Searching crystals of three elements for a target minimum direct gap

Among 10 crystals of three elements, we look for one with a minimum direct gap of 4.07 eV ± 0.10 eV. Candidates are calculated one by one with PBEsol in VASP.

Each candidate's mean nearest-neighbour distance is already available from earlier calculations, as shown here.

| candidate | structure | mean nearest-neighbour distance (Å) |
|---|---|---|
| Ge5PbC6 | P3m1 | 1.99 |
| Cd5TeS4 | I-4m2 | 2.56 |
| ScAlO3 | Imma | 1.91 |
| KCdCl3 | cubic perovskite | 2.79 |
| LiTaO3 | R-3c | 1.97 |
| YNbO4 | P2_1 | 2.02 |
| LiGaS2 | R3m | 2.24 |
| ThGeO4 | I4_1/a | 1.88 |
| NaBeBi | P6_3/mmc | 2.76 |
| ZnIn2Se4 | I-42m | 2.50 |

In earlier results on crystals of three elements, the minimum direct gap was mostly smaller for those with a larger mean nearest-neighbour distance. This trend guides the choice. The first calculation, for KCdCl3, gives a minimum direct gap of 2.52 eV. Since the value falls short of the target, we pick ZnIn2Se4, with a smaller mean nearest-neighbour distance of 2.50 Å. Its result is 0.80 eV. The rule of thumb fails for ZnIn2Se4, whose result is further from the target. Since the mean nearest-neighbour distance does not tell the whole story, the search continues. To raise the value, the next choice has a smaller mean nearest-neighbour distance: ThGeO4, with 1.88 Å, giving 4.10 eV. That matches the target of 4.07 eV, and the search among the crystals stops here.